# Finding the pressure at which SrZrAl2O6 (P4/mmm) reaches a given lattice parameter c

The question is this. At which pressure does the lattice parameter c of SrZrAl2O6 (P4/mmm) reach 7.43 Å, within 0.01 Å? Calculations with PBE in VASP 6.6.1 will answer it. Only the settings 0, 2, 4, 6 and 8 GPa can be computed. Values between them are not available.

The first run, at 0 GPa, gives 7.45 Å.

The current value is too high. We recall that pressure usually shortens the lattice parameters. This points to 2 GPa as the next setting, and the calculation gives 7.43 Å.

The target of 7.43 Å is thus met. The search required two runs.